## A target longitudinal speed of sound among crystals of space group P3m1

Candidates: 10 crystals of space group P3m1. Target longitudinal speed of sound: 5.6 km/s, within 0.1 km/s. Method: PET-OMAD-S in UPET, one candidate at a time.

Each candidate has a mean nearest-neighbour distance from earlier calculations. These are listed below.

| candidate | mean nearest-neighbour distance (Å) |
|---|---|
| Si3Ge3PbC | 2.250 |
| CaMgTe2 | 2.847 |
| Al4Ga2As3N3 | 2.084 |
| Al6AsPN4 | 2.001 |
| ScAl2InN4 | 1.963 |
| Al2InN3 | 1.925 |
| AlWN2 | 1.893 |
| Al2GaPN2 | 1.990 |
| CuAsS2 | 2.300 |
| AlWPC | 2.108 |

Earlier results cover crystals of space group P3m1. In these, the longitudinal speed of sound is mostly lower where the mean nearest-neighbour distance is larger. The search uses this as a guide. The first candidate is Al2GaPN2. Its longitudinal speed of sound comes out at 7.7 km/s. The result exceeds the target. So the search moves to a larger mean nearest-neighbour distance, picking CuAsS2 (2.300 Å). The result is 5.2 km/s. Linear estimate for the mean nearest-neighbour distance: about 2.250 Å. Nearest remaining candidate: Si3Ge3PbC, at 2.250 Å. Result: 5.1 km/s. Si3Ge3PbC breaks the rule of thumb. Its result lies further from the target. So the mean nearest-neighbour distance is not all that counts. We are below the target and move to a smaller mean nearest-neighbour distance: AlWPC, at 2.108 Å, yields 5.5 km/s. This is the crystal that was looked for. The search took four runs.